Which of 11 films with (110) faces has a minimum direct gap of 1.311 eV within 0.100 eV? To answer this, candidates were calculated one after another using LDA as implemented in CP2K.

Earlier calculations provide the mean nearest-neighbour distance for every candidate. These values are collected in the following table.

| candidate | crystal structure | film | mean nearest-neighbour distance (Å) |
|---|---|---|---|
| SnSe(110) | rock salt | 8.4 Å | 2.7411 |
| MgO(110) | zinc blende | 9.6 Å | 1.9292 |
| ScAsO4(110) | I4_1/amd | 4.8 Å | 1.7628 |
| BAs(110) | zinc blende | 8.5 Å | 2.0131 |
| Mg2ZnGeO4(110) | – | 8 Å, Ge at the surface | 2.0750 |
| InAs(110) | zinc blende | 10.8 Å | 2.6059 |
| ZrNiSn(110) | half-Heusler | 4.3 Å | 2.4279 |
| InAgSe2(110) | I-42d | 6.4 Å | 2.5428 |
| AlN(110) | zinc blende | 6.2 Å | 1.8036 |
| GaAgSe2(110) | I-42d | 4.2 Å | 2.3854 |
| YPO4(110) | I4_1/amd | 12.2 Å | 1.6586 |

For films with (110) faces, earlier calculations indicate that the minimum direct gap is mostly smaller where the mean nearest-neighbour distance is larger. This relation informed the order in which candidates were examined. Starting with MgO(110), the calculated minimum direct gap is 2.821 eV. Since the result is too high, a candidate with a larger mean nearest-neighbour distance was selected, namely GaAgSe2(110) (2.3854 Å), which gives 2.280 eV. The value lies above the target. The next candidate, InAs(110), has a larger mean nearest-neighbour distance of 2.6059 Å and yields 0.604 eV. Joining the last two points by a straight line suggests a mean nearest-neighbour distance of roughly 2.5129 Å. We therefore calculated InAgSe2(110) (2.5428 Å), the closest of those left, obtaining 1.254 eV. This crystal meets the requirement, and no further candidates were examined.